At which biaxial strain in the (001) plane does the mean nearest-neighbour distance of ZrO2 (Pca2_1) come to 2.0635 Å, within 0.0010 Å? This was determined from PET-MAD-S 1.6 calculations in UPET 0.3.1. Within this study, runs can be made at -2, -1, 0, +1 and +2 % and at no other setting.

The first run, at 0 %, gives 2.0705 Å. At this stage the result was too high. It is known that stretching a crystal usually moves its atoms apart, so -2 % was chosen next, giving 2.0542 Å. At -1 %, the setting closest to the linear estimate of -0.9 %, the result is 2.0629 Å. The result agrees with the target of 2.0635 Å within the tolerance, so the search stopped here.